**Locating a crystal with a chosen surface energy among films that contain indium**

Our target is a surface energy of 0.763 J/m², within 0.040 J/m², among 12 films that contain indium. Candidates are calculated one at a time with r2SCAN in the unnamed code.

We start from the mean nearest-neighbour distance values of the candidates, which earlier calculations have already provided.

| candidate | crystal structure | film | mean nearest-neighbour distance (Å) |
|---|---|---|---|
| In2CO(11-20) | P3m1 | 3.7 Å | 2.0874 |
| GaIn5N6(10-10) | P31m | 5.2 Å | 2.0352 |
| GaInO3(001) | C2/m | 17.7 Å | 1.8916 |
| ScInCdO4(11-20) | R3m | 5.1 Å | 2.0433 |
| In3AsP2(11-20) | P3m1 | 8.5 Å | 2.5468 |
| InMoO4(010) | Cmmm | 13.6 Å | 1.9816 |
| AlInP2(110) | Pmc2_1 | 10.4 Å | 2.3768 |
| InSb(100) | I-4m2 | 9.0 Å | 3.0012 |
| InNiPdSb(100) | Pmn2_1 | 3.6 Å | 2.4796 |
| LaInO(100) | P4/nmm | 10.1 Å | 2.5167 |
| La4InTe3(100) | I4/mmm | 6.4 Å | 3.2202 |
| In3P2N(11-20) | P3m1 | 3.9 Å | 2.2769 |

In earlier results for films that contain indium, candidates with a larger mean nearest-neighbour distance mostly had a lower surface energy, so we let the mean nearest-neighbour distance steer the search.

The first candidate is ScInCdO4(11-20), with a surface energy of 1.224 J/m². This is too high, so we turn to a crystal with a larger mean nearest-neighbour distance: LaInO(100), whose mean nearest-neighbour distance is 2.5167 Å. It gives 0.622 J/m². The last two results, joined by a straight line, suggest a mean nearest-neighbour distance of about 2.4058 Å. Among the remaining crystals, AlInP2(110) with 2.3768 Å is closest. Its result is 0.751 J/m². This is within the tolerance of the target value, so this crystal is the one we were looking for, found after three runs.